This memo tracks a search: for Hg3SeS2 (C2), what biaxial strain in the (001) plane brings the band gap to 0.95 eV within 0.01 eV? Each run uses PBE+D3(BJ) in Quantum ESPRESSO. We can run the calculations at -1, 0, +1 and +2 % and at no other settings.

First up is 0 %, giving 0.97 eV.

That is too high, and one run does not show which way to move, so the second run goes at -1 %. It gives 0.91 eV.

Neither -1 % nor 0 % gets within the tolerance, although the target of 0.95 eV lies between their results. The closer of the two is 0 % (0.97 eV). Drawing a straight line between them, the target would be reached at roughly -0.3 %.